Which of 12 oxygen-doped crystals has a maximum gap near the Fermi level of 3.631 eV, within 0.100 eV? The maximum gap near the Fermi level is calculated with LDA in VASP, one candidate at a time.

Values of distance to the site's neighbours for the candidates are known from earlier calculations and are given in the following table.

```
candidate  crystal structure                                                                defect  mean distance to neighbours (Å)
Ga2InN3                 P3m1                                             O-doped, cell of 24 atoms                            2.087
MgGeN2                Pna2_1                                             O-doped, cell of 32 atoms                            2.003
MgSiN2                Pna2_1                                             O-doped, cell of 32 atoms                            1.804
Si5GeN8                   Pm                                             O-doped, cell of 42 atoms                            1.793
GaInN2                  P3m1  O-doped, +0.75% biaxial strain in the (0001) plane, cell of 36 atoms                            2.106
Si3N4                 P6_3/m                                             O-doped, cell of 28 atoms                            1.792
Si9Ge3N16                 P1                                             O-doped, cell of 28 atoms                            1.814
BN                     I-4m2      O-doped, −2% biaxial strain in the (001) plane, cell of 32 atoms                            1.633
Mg2SiGeN4                 Pc                                             O-doped, cell of 32 atoms                            2.025
Mg2SiSnN4                I-4                                             O-doped, cell of 32 atoms                            1.707
GaAl3N4                 P3m1                                             O-doped, cell of 32 atoms                            1.945
ScGaN2                  R-3m                                             O-doped, cell of 28 atoms                            2.221
```

In earlier results for oxygen-doped crystals, the maximum gap near the Fermi level is mostly smaller where the distance to the site's neighbours is larger. This was taken as a guide for the search among oxygen-doped crystals.

1. O-doped Mg2SiGeN4 is calculated first: 2.411 eV.
2. Below target, hence a candidate with a smaller distance to the site's neighbours: O-doped Si9Ge3N16 (distance to the site's neighbours 1.814 Å) gives 3.202 eV.
3. By the linear estimate, the distance to the site's neighbours should be about 1.700 Å. Nearest among the remaining crystals: O-doped Mg2SiSnN4, 1.707 Å, giving 1.698 eV.
4. The result for O-doped Mg2SiSnN4 moved away from the target, against the rule of thumb. The distance to the site's neighbours is therefore not all that counts. The search is continued. To raise the value, O-doped BN is calculated (distance to the site's neighbours 1.633 Å, smaller): 3.647 eV.

This matches the target within the tolerance, and the search ends with this crystal.